# GaSe (P6_3/mmc): volume per atom controlled by strain along [1-100] under uniaxial stress

Question: at which strain along [1-100] under uniaxial stress does the volume per atom of GaSe (P6_3/mmc) reach 24.689 Å³, within 0.020 Å³? Calculations with r2SCAN+D3(BJ) in the unnamed plane-wave code answer it. Runs are possible only at the following settings: -1.5, -0.75, 0, +0.75 and +1.5 %.

At 0 % the first run gives 24.585 Å³. So far the value is too low, and stretching a crystal usually gives it more volume. Hence the next run uses +0.75 %. Result: 24.691 Å³. This matches the target of 24.689 Å³ within the tolerance, so the search ends after two runs.